At which biaxial strain in the (001) plane does the in-plane stress of B4PN3 (Cm) reach -4.42 GPa? We allow a tolerance of 1.00 GPa and find the answer with GFN1-xTB calculations in tblite. The settings available to us are limited to -1.5, -0.75, +0.75 and +1.5 %, so the search has to stay within these values.

Our first calculation is at +0.75 %, and the result is 4.72 GPa. The value so far is too high. We know that more stretching needs more tensile stress, so the next setting should lie on the side this points to. We try -0.75 %, which gives -5.08 GPa.

This is within the tolerance, so we stop. In total the search needed two runs. Interpolation between the calculated points puts the exact value of -4.42 GPa at about -0.649 %.